We look for the pressure that gives MgAlNi6C2 (P4/mmm) a density of 6.821 g/cm³, within 0.020 g/cm³, using PBE calculations in Quantum ESPRESSO 7.5. The available runs cover 0, 5, 10 and 15 GPa and nothing in between.

We start at 0 GPa and obtain 6.492 g/cm³. It is known that pressure raises the density. With the current value too low, the search moves to 5 GPa and obtains 6.658 g/cm³. The last two results, joined by a straight line, suggest about 9.9 GPa. At 10 GPa, the nearest setting on offer, the value is 6.808 g/cm³. The value meets the target of 6.821 g/cm³ within the tolerance. The search is complete after three runs.